## Finding the thickness of a film with (11-20) faces that sets the minimum direct gap of Zn2TeSe (P3m1)

At which thickness of a film with (11-20) faces does the minimum direct gap of Zn2TeSe (P3m1) reach 1.963 eV, within 0.050 eV? We answer this with PBE calculations in GPAW. Before the calculations, the structures were relaxed with PBEsol. The search is limited to 4.1, 6.2, 8.3 and 10.3 Å. Runs at other settings are not possible.

We start at 6.2 Å. The result is 2.181 eV.

That is too high. We need a second point to see the trend and choose 4.1 Å. The result is 2.738 eV.

The value moved the wrong way, so we try 8.3 Å on the other side. The result is 1.992 eV.

The value is close enough. The search ends after three runs.